The mean nearest-neighbour distance of crystals that contain titanium and the search for a target value

A mean nearest-neighbour distance of 2.548 Å, within 0.008 Å, is the target. The 10 candidates are crystals that contain titanium, and each is calculated individually with PBE+D3(BJ) in the unnamed code.

Each candidate's mean atomic mass is already available. The values are given below.

```
candidate   structure  mean atomic mass (u)
TiSnSe3S           Pm                  72.6
TiSnSeS3         P3m1                  57.0
Hf4TiSe8S2       P3m1                  97.2
TiNbS4          P-6m2                  44.8
TiPtSe2S2        P2/m                  77.5
Ti3Te2Se4       P-3m1                  79.4
TiPtTe2Se2       P3m1                 109.3
TiWSnSe6           Cm                  91.6
TiPbN2           P3m1                  70.8
Ti3ReS8          Pmm2                  48.9
```

Among crystals that contain titanium, a higher mean atomic mass mostly goes with a larger mean nearest-neighbour distance, as earlier results show. The search uses this to choose the next candidate.

The first candidate, TiWSnSe6, gives 2.569 Å. Since the result lies above the target, a crystal with a lower mean atomic mass is taken next: Ti3Te2Se4, at 79.4 u, which gives 2.612 Å. The result for Ti3Te2Se4 moved away from the target, against the rule of thumb. The mean atomic mass is therefore not all that counts. Since the result is too high, TiSnSe3S is chosen next for its lower mean atomic mass of 72.6 u. It yields 2.543 Å. This crystal is therefore the one that was sought.